Finding the pressure that gives Se2C (rutile) the wanted minimum optical phonon frequency

The question is simple to state: what pressure gives Se2C (rutile) a minimum optical phonon frequency of 47 cm⁻¹, to within 2 cm⁻¹? Calculations with r2SCAN+rVV10 in the unnamed code provide the answer. For this question, I am limited to 0, 1.5, 3, 4.5 and 6 GPa.

My first run is at 0 GPa. The result is 34 cm⁻¹.

At the extreme setting I started from, the result was too low. With just one direction left open, 1.5 GPa is next, and it gives 48 cm⁻¹.

With this I have reached 47 cm⁻¹ within the tolerance, after two runs in all.

Between the runs, an interpolation places exactly 47 cm⁻¹ at roughly 1.39 GPa.